We have 11 crystals that contain selenium and want one whose minimum direct gap is 0.29 eV, give or take 0.05 eV. We calculate the minimum direct gap for one candidate after another with PBEsol in GPAW 26.7.0. Earlier calculations tell us the formation energy of all the candidates. Let us write them down.

```json
[
  {"candidate": "MgHgSe2", "structure": "P-4m2", "formation energy (eV/atom)": -0.7107},
  {"candidate": "InSbSe3", "structure": "Cc", "formation energy (eV/atom)": -0.3078},
  {"candidate": "MgCdCu4Si2Se8", "structure": "Pm", "formation energy (eV/atom)": -0.4403},
  {"candidate": "Ga2Tl2Te3Se", "structure": "Fmm2", "formation energy (eV/atom)": -0.3726},
  {"candidate": "Al3InCd2Se8", "structure": "C2", "formation energy (eV/atom)": -0.7107},
  {"candidate": "MgCd5Se3S3", "structure": "Pm", "formation energy (eV/atom)": -0.7104},
  {"candidate": "Sn4Se5S3", "structure": "Cm", "formation energy (eV/atom)": -0.3827},
  {"candidate": "NbTl3Se2S2", "structure": "Fmm2", "formation energy (eV/atom)": -0.5653},
  {"candidate": "LiInSe2", "structure": "I-42d", "formation energy (eV/atom)": -0.8395},
  {"candidate": "Na2Ga2Te3Se", "structure": "Fmm2", "formation energy (eV/atom)": -0.6281},
  {"candidate": "Ga2Cu2SeS3", "structure": "C2", "formation energy (eV/atom)": -0.5739}
]
```

For crystals that contain selenium, earlier results tell us something useful: when the formation energy is higher, the minimum direct gap is mostly smaller. So we let the formation energy steer the search.

The first candidate is MgCd5Se3S3, which gives 0.91 eV. Too high. We move to a higher formation energy and take NbTl3Se2S2, whose formation energy is -0.5653 eV/atom. It gives 1.49 eV. That goes against the rule of thumb: NbTl3Se2S2 takes us away from the target. Clearly formation energy isn't the whole story, so we continue. Since we're above the target, we try Ga2Tl2Te3Se, with its higher formation energy of -0.3726 eV/atom. It gives 0.18 eV. We take a linear estimate through the last two results: a formation energy of about -0.3888 eV/atom. The best match left is Sn4Se5S3, at -0.3827 eV/atom, which gives 0.26 eV. So Sn4Se5S3 is our answer, with 0.26 eV. It takes four runs to get there.